# Strain along [1-100] under uniaxial stress as a handle on the density of AlInCu2O4 (P-3m1)

The goal is to find the strain along [1-100] under uniaxial stress at which the density for AlInCu2O4 (P-3m1) comes to 5.684 g/cm³, within 0.005 g/cm³. I ran MACE-MPA-0+D3(BJ) calculations in MACE at several settings. We can only run at 0, +1.2, +2.4 and +3.6 %, which means the closest match among those is the best we can report.

First run: 0 %, giving 5.784 g/cm³. The current value is too high, and stretching a crystal usually lowers its density. That makes +2.4 % the sensible next step. It gave 5.717 g/cm³.

Drawing a straight line through the last two results puts the target at roughly +3.6 %. The closest available setting, +3.6 %, gives 5.683 g/cm³. This one is inside the tolerance, which ends the search.

All of the runs mentioned so far are collected here, oldest first:

```
strain (%)  density (g/cm³)
0                     5.784
2.4                   5.717
3.6                   5.683
```